Which biaxial strain in the (100) plane gives HfTiN (Cmmm) the volume per atom we want

Here's the question. At what biaxial strain in the (100) plane does the volume per atom of HfTiN (Cmmm) reach 13.76 Å³, within 0.03 Å³? We answer it with optB88-vdW calculations in SIESTA. The choices are -3, -2, -1 and 0 %. Those are the only settings we can run.

The first run is at 0 %, and it gives 13.97 Å³.

The last value was too high. We know stretching a crystal usually gives it more volume. That tells us the side to search. -1 % is next, and it gives 13.77 Å³.

This one is within the tolerance. So we are finished. It took two runs.